For MnZnTeO (P3m1), the biaxial strain in the (0001) plane is adjusted until the calculated in-plane stress lies within 0.2 GPa of 1.8 GPa. All runs use PBE in CP2K 2026.2. The set of permitted settings is restricted to -2, -1, +1 and +2 %.

A first calculation at +1 % returns 0.9 GPa.

It is known that more stretching needs more tensile stress. With the present value too low, the next run uses +2 % and gives 1.8 GPa.

The tolerance is met, and no further runs are needed. The search took two runs.